Goal: an electron–phonon coupling constant of 1.031 ± 0.010 for Sn (I4_1/amd), by varying the biaxial strain in the (001) plane. Calculations: PBEsol, the unnamed code. The available settings are 0, +1.5, +3 and +4.5 %, and no others.

The run at +1.5 % comes out at 0.790. Too low, and one run shows no direction, so a second run follows at +3 %: 0.881. The last two runs, joined by a straight line, point to about +5.5 %. At +4.5 %, the closest available, the result is 1.037. This lies within the tolerance. Done after three runs.